### Selecting one of the point defects in crystals that contain vanadium by its defect formation energy

The question is which of 12 point defects in crystals that contain vanadium has a defect formation energy of 4.1 eV, within 0.2 eV. The defect formation energy was calculated for one candidate at a time, with PBEsol in Quantum ESPRESSO 7.5. The maximum shift of a host atom of each candidate is known from earlier calculations and is listed below.

| candidate | crystal structure | defect | max. shift of a host atom (Å) |
|---|---|---|---|
| Ta2NbVC4 | Pmm2 | V vacancy, cell of 31 atoms | 0.108 |
| TiNb2VN4 | P-3m1 | V vacancy, cell of 31 atoms | 0.116 |
| MgV2O6 | C2/m | O vacancy (2-fold site), cell of 26 atoms | 0.326 |
| V3Si | Pm-3n | Si-on-V antisite, cell of 32 atoms | 0.084 |
| VC | rock salt | N interstitial, cell of 33 atoms | 0.284 |
| V2H | I4_1/amd | V vacancy, cell of 23 atoms | 0.252 |
| TiVCN | P4/mmm | N-on-C antisite, cell of 32 atoms | 0.094 |
| V3Al3N8 | Pm | N vacancy (site 5 of 8), cell of 27 atoms | 0.209 |
| VTlAgF6 | F-43m | V vacancy, cell of 35 atoms | 0.772 |
| V4C3N | Pm-3m | N vacancy, cell of 31 atoms | 0.151 |
| V2Co3Si4 | P-3m1 | Co vacancy (next to 8 Si), cell of 35 atoms | 0.068 |
| VMoN2 | P-6m2 | N interstitial, cell of 33 atoms | 0.605 |

Among point defects in crystals that contain vanadium, a larger maximum shift of a host atom has generally gone together with a higher defect formation energy in earlier results. The selection here is guided accordingly.

Starting with the V vacancy in V2H, the result is 2.5 eV. The value is too low. Moving to a larger maximum shift of a host atom, the next candidate was the O vacancy in MgV2O6, with 0.326 Å, and it gave 4.6 eV. Draw a straight line through the last two points. It reaches the target at a maximum shift of a host atom of roughly 0.308 Å. The N interstitial in VC, at 0.284 Å, is the closest match left. It gives 4.2 eV. With this result, the crystal sought has been found, after three runs.